A search over the biaxial strain in its plane for a given mean nearest-neighbour distance of FeI2 (single layer)

Using PBEsol in SIESTA, we searched for the biaxial strain in its plane at which the mean nearest-neighbour distance of FeI2 (single layer) equalled 2.8004 Å within 0.0010 Å. The available settings were 0, +0.5, +1 and +2 %, and no calculations were made between or beyond them.

Starting at 0 %, we found 2.7904 Å.

At this stage the value was too low. It is known that stretching a crystal usually moves its atoms apart. The search therefore continued with +0.5 %, and the result was 2.7951 Å.

The linear estimate from the last two runs was about +1.06 %. The closest setting available was +1 %, and it gave 2.8000 Å.

The value was within the tolerance of the target, which ended the search.